For CdO (zinc blende), the share of Cd replaced by Zn is varied until the density comes to 6.58 g/cm³ within 0.04 g/cm³. Method: WC, program: SIESTA. The available settings are limited to 0, 25, 50, 75 and 100 %.

Run 1, at 25 %: 6.46 g/cm³.

Result too low. A second setting, 0 %, is tested to fix the direction. It gives 6.57 g/cm³. This meets the target of 6.58 g/cm³ within the tolerance. No further runs were made.